The goal is a density of 5.22 g/cm³ for KLiAu2S2 (Amm2), within 0.01 g/cm³. We vary the biaxial strain in the (001) plane and calculate with PBE in VASP 6.6.1. Calculations are available only at -0.8, 0, +0.8 and +1.6 %.

We start at 0 %. This gives 5.26 g/cm³. So far the value is too high. The next setting is +0.8 %, chosen because stretching a crystal usually lowers its density. It gives 5.21 g/cm³.

The target is reached within the tolerance. In total, two runs were made. An interpolation between the runs places exactly 5.22 g/cm³ at about +0.640 %.